**Adjusting the thickness of a film with (11-20) faces to obtain a chosen ionisation energy for AlGaAsN (P3m1)**

The aim is to find the thickness of a film with (11-20) faces at which the ionisation energy of AlGaAsN (P3m1) reaches 4.569 eV, within 0.030 eV. Calculations with LDA in SIESTA 5.4.2 are used to answer this. Before these calculations, all structures were relaxed with PBEsol. Only the settings 5.3, 7, 8.8 and 10.6 Å were available for the runs.

Starting from 8.8 Å, the first result is 4.713 eV. As the result is too high and the direction of change is not yet known, we try 5.3 Å next and obtain 5.149 eV.

The last step went the wrong way, so the next run is at 10.6 Å, on the other side. It gives 4.582 eV. The result lies within the tolerance, and the search is complete after three runs.